Using PBEsol in VASP, we go through 13 crystals of space group I-4m2 one at a time, looking for an elastic constant C12 of 117.94 GPa within 4.00 GPa. From earlier calculations we already know the formation energy of each candidate:

| candidate | formation energy (eV/atom) |
|---|---|
| AlB2PN2 | -0.684 |
| GaIn2Bi3 | 0.064 |
| ZrHf2TiN4 | -1.944 |
| InB2PN2 | -0.080 |
| Sc2GeTe4 | -0.814 |
| Ga2BAsP2 | -0.153 |
| GaB2PN2 | -0.396 |
| KLiHgTe2 | -0.733 |
| Zn2CdO3 | -1.309 |
| Al3P2N | -0.662 |
| MgCd2Te2S | -0.577 |
| Hf2SiSnO8 | -2.857 |
| HfCdAs2O8 | -1.860 |

Earlier results for crystals of space group I-4m2 show that those with a higher formation energy mostly have a lower elastic constant C12. We use this to guide the choice. Our first calculation, for Hf2SiSnO8, gives 126.41 GPa. That is too high, so next we take a crystal with a higher formation energy: ZrHf2TiN4, whose formation energy is -1.944 eV/atom. It gives 116.49 GPa. Close enough to 117.94 GPa. This crystal is the one we were after.